**B5As3N2 (Imm2): setting the volume per atom by pressure**

Target: a volume per atom of 10.081 Å³ for B5As3N2 (Imm2), within 0.040 Å³. The setting varied is pressure, and each run uses PET-OMat-S in UPET 0.3.1. Calculations are restricted to 0, 4, 8, 12 and 16 GPa, with no values in between.

The first run, at 0 GPa, gives 10.399 Å³. Because pressure lowers the volume per atom, a value that is too high points towards 4 GPa. That setting yields 10.174 Å³. Moving on in the same direction to 8 GPa gives 9.970 Å³. No setting meets the target. 4 GPa and 8 GPa are neighbours, and 10.081 Å³ lies between their results, but neither is within the tolerance. The closest is 4 GPa, at 10.174 Å³. A straight line between the two reaches 10.081 Å³ at about 5.8 GPa.